**Looking for the biaxial strain in the (001) plane that gives Nb2Re2TeSe7 (Pm) the wanted strain normal to the plane**

Task: tune the biaxial strain in the (001) plane until Nb2Re2TeSe7 (Pm) has a strain normal to the plane of 0.736 %, within 0.200 %. All runs are PBE+D3(BJ) in VASP. The available settings are limited to -3, -1.5, +1.5 and +3 %, and the answer must be sought among these.

We started at +1.5 % and got −0.813 %. −3 % is the next setting to try, since the current value is too low and a crystal that is stretched in a plane usually gets thinner across it. It comes out at 1.502 %. Drawing a straight line through the last two points puts the target near −1.5 %. So next is −1.5 %: 0.735 %. Close enough to 0.736 %, so we're done.